The shortest interatomic distance of Mg2Ge (antifluorite) depends on the isotropic strain. Runs with PBEsol in the unnamed code are used to find where it comes to 2.718 Å, within 0.003 Å. Runs can only be done at -1.42, -1.14, 0 and +0.54 %. Nothing in between is available.

A first run at 0 % gives a value of 2.756 Å. We know that stretching the lattice lengthens the bonds. With the value so far too high, the next setting to try is -1.14 %. It gives 2.724 Å. A straight line through the last two runs reaches the target at about -1.35 %. The nearest available setting is -1.42 %, which gives 2.717 Å. This lies within the tolerance, and the search ends.